For WMoTeS3 (single layer), the biaxial strain in its plane is sought that gives a band gap of 1.02 eV to within 0.03 eV. Each setting is evaluated with LDA (VWN) in FLEUR MaX-R8.1. The crystal structures were relaxed beforehand with r2SCAN. Runs can be carried out at 0, +0.8, +1.6 and +3.2 %, and at no other settings.

The search begins at 0 %, where the result is 1.30 eV.

Because the opening run at the extreme end of the range already produced a value above the target, the search could move in one direction only. At +0.8 % the result was 1.16 eV.

A linear estimate based on the last two results gives about +1.60 %. At +1.6 %, the nearest available setting, the value is 1.02 eV.

At +1.6 %, the result of 1.02 eV lies within the tolerance, so the search is complete after three runs.

In order of execution, the runs are summarized in the table below.

| strain (%) | band gap (eV) |
|---|---|
| 0 | 1.30 |
| 0.8 | 1.16 |
| 1.6 | 1.02 |